Calculations with PBEsol in GPAW are used to find the biaxial strain in the (110) plane at which Fe2CoNi (P4/mmm) has a maximum atomic spin moment of 2.634 μB, within 0.004 μB. Only the settings -4.5, -3, -1.5 and 0 % are supported for runs.

The search starts at 0 %, where the result is 2.663 μB.

With the first run at an end of the range and its value too high, only one direction is left to explore. The workflow continues with -1.5 %: 2.635 μB.

This value is close enough to the target, and the search stops here.